The target is a volume per atom of 11.47 Å³ for Hf2Ta3WC6 (Cm), with a tolerance of 0.02 Å³. The biaxial strain in the (001) plane is varied between runs, each calculated with PBE in VASP 6.6.1. At settings other than -1, 0, +1 and +2 %, no runs could be done.

At -1 %, the first calculation yields 11.31 Å³. It is known that stretching a crystal usually gives it more volume. With the current value too low, the search therefore moves to 0 %, where the result is 11.47 Å³. This result is close enough to the target of 11.47 Å³, so the search stops here, after two runs in total.